Among crystals of space group P4/mmm, a crystal with the wanted elastic constant C13

Which of these 11 crystals of space group P4/mmm has an elastic constant C13 of 105.9 GPa, to within 5.0 GPa? We work through them one at a time with LDA in SIESTA. Earlier calculations give the volume per atom for each candidate, as listed below.

| candidate | volume per atom (Å³) |
|---|---|
| ScGaN2 | 10.264 |
| NaLiCl2 | 18.375 |
| ScInN2 | 11.725 |
| TaNbGe2 | 17.351 |
| HfTaGe2 | 17.980 |
| ScBN2 | 8.918 |
| ReMoO6 | 13.204 |
| GaInSb2 | 25.267 |
| NbIr | 15.282 |
| ScAlN2 | 9.711 |
| HfNbC2 | 11.386 |

A useful guide for crystals of space group P4/mmm: in earlier results, a larger volume per atom mostly came with a lower elastic constant C13. We choose candidates with this in mind.

Our first calculation is for HfTaGe2: 40.3 GPa. Below target, so we go to ReMoO6, whose volume per atom is smaller at 13.204 Å³. Result: 50.0 GPa. Since we fell short, we look for a smaller volume per atom. ScBN2, at 8.918 Å³, gives 145.2 GPa. Fitting a straight line to the last two results gives an estimated volume per atom of 10.687 Å³. ScGaN2, at 10.264 Å³, is the best match left. It yields 135.3 GPa. That is too high, so next we take a crystal with a larger volume per atom: ScInN2, whose volume per atom is 11.725 Å³. It gives 129.7 GPa. End of search, five runs in total. To reach 105.9 GPa, the crystal would need a volume per atom between 11.725 Å³ and 13.204 Å³, as both the results and the search rule indicate. None of the remaining untried candidates lies there. The closest value we obtained was 129.7 GPa, for ScInN2.